Which of 9 crystals that contain scandium has a Young's modulus of 92 GPa, within 7 GPa, is determined with MACE-MPA-0 in MACE 0.3.16, the Young's modulus being calculated for one candidate at a time.

Values of the volume per atom, obtained in earlier calculations, are given for each candidate in the following table.

\begin{tabular}{lrr}
\hline
candidate & structure & volume per atom (Å³) \\
\hline
Sc3AlO & Pm-3m & 17.0 \\
ScInSi2O7 & C2 & 12.2 \\
ScGa4InN6 & P3m1 & 12.8 \\
LaYSc2O6 & P-6m2 & 14.5 \\
YSc3In2N6 & Pmmm & 12.6 \\
YScBi2O6 & R3 & 15.2 \\
YSc4N5 & R-3m & 12.2 \\
ScBP2 & Cm & 15.7 \\
ScIrSi3 & I4mm & 16.2 \\
\hline
\end{tabular}

Earlier results for crystals that contain scandium indicate that a larger volume per atom mostly comes with a lower Young's modulus, and the candidates are chosen with this in mind.

1. The first candidate is YScBi2O6, for which a Young's modulus of 119 GPa is obtained.
2. As the value is too high, ScBP2 is calculated next, its volume per atom being larger at 15.7 Å³. The result is 91 GPa.

The crystal sought is thus found after two runs.